Locating the strain along [010] under uniaxial stress at which Al2SbAs (Pmn2_1) reaches a target mean nearest-neighbour distance

Calculations with PBEsol in GPAW 26.7.0 determine the strain along [010] under uniaxial stress at which Al2SbAs (Pmn2_1) has a mean nearest-neighbour distance of 2.4943 Å, to within 0.0010 Å. Runs are available only at -4.5, -3, -1.5 and 0 %.

Starting at 0 %, the calculation gives 2.5093 Å. Current result: too high. Because stretching a crystal usually moves its atoms apart, the search moves to -3 %. Result: 2.4942 Å. The target was 2.4943 Å. This result is within tolerance, and the search stops here. Interpolation between runs puts exactly 2.4943 Å at about -2.98 %.